### Thickness of a film with (110) faces and the density of states near the Fermi level of Co2Pd (I4/mmm)

This section asks one question. What thickness of a film with (110) faces gives Co2Pd (I4/mmm) a density of states near the Fermi level of 1.102 states/eV per atom, within 0.002 states/eV per atom? Runs with PBE in Quantum ESPRESSO 7.5 settle it. The available settings are 3.7, 5.6, 7.5 and 9.4 Å. No others can be used.

First, a run at 9.4 Å. It gives 1.039 states/eV per atom. The search started from an extreme setting. That run gave a value that was too low. All remaining settings therefore lie on one side. The next choice was 5.6 Å, which gave 1.107 states/eV per atom.

The target lies between the results at 5.6 Å and 9.4 Å. The next run is at 7.5 Å, between the two. It gives 1.101 states/eV per atom. The value falls within the tolerance. The search took three runs in all.